Calculations with rigid-ion Morse in LAMMPS were used to find which of 13 crystals of space group Cmmm has a shear modulus of 103.65 GPa, within 2.00 GPa. We calculated one candidate at a time.

Previous calculations give the mean nearest-neighbour distance of all candidates. They are summarised in the table that follows.

| candidate | mean nearest-neighbour distance (Å) |
|---|---|
| BaSr2Zr3O9 | 2.25 |
| Sr3ZrTi2O9 | 2.12 |
| Ba2SrZr3O9 | 2.26 |
| Sr3Zr2SnO9 | 2.22 |
| TiGeO4 | 1.91 |
| Sr3ZrSn2O9 | 2.20 |
| ZrSnO4 | 2.06 |
| Zr2Sn3O10 | 2.06 |
| Ti2Sn3O10 | 1.98 |
| Ba2SrZr2SnO9 | 2.24 |
| Mg3ZnO4 | 2.11 |
| TiSiO4 | 1.84 |
| SiGeO4 | 1.83 |

The search is guided by a trend seen in earlier results for crystals of space group Cmmm. In these, a larger mean nearest-neighbour distance is mostly accompanied by a lower shear modulus.

We started with BaSr2Zr3O9, which gave 101.39 GPa.

The last result fell short of the target. We therefore moved to a smaller mean nearest-neighbour distance and calculated Ba2SrZr2SnO9 (2.24 Å), obtaining 98.31 GPa.

For Ba2SrZr2SnO9, the result went in the wrong direction. The mean nearest-neighbour distance alone therefore does not settle the outcome. To raise the result, the next candidate needed a smaller mean nearest-neighbour distance. Sr3ZrSn2O9, with 2.20 Å, gave 95.04 GPa.

Sr3ZrSn2O9 did not follow the rule of thumb, since its result lay further from the target. The mean nearest-neighbour distance is thus only a partial guide. With the result below the target, we turned to Sr3ZrTi2O9, whose mean nearest-neighbour distance of 2.12 Å is smaller. It yielded 96.87 GPa.

With the result below the target, we turned to ZrSnO4, whose mean nearest-neighbour distance of 2.06 Å is smaller. It yielded 115.85 GPa.

A linear estimate based on the last two results points to a mean nearest-neighbour distance of about 2.10 Å. The next candidate was therefore Mg3ZnO4, at 2.11 Å, which gave 103.58 GPa.

It is therefore the crystal that was looked for. The search required six runs.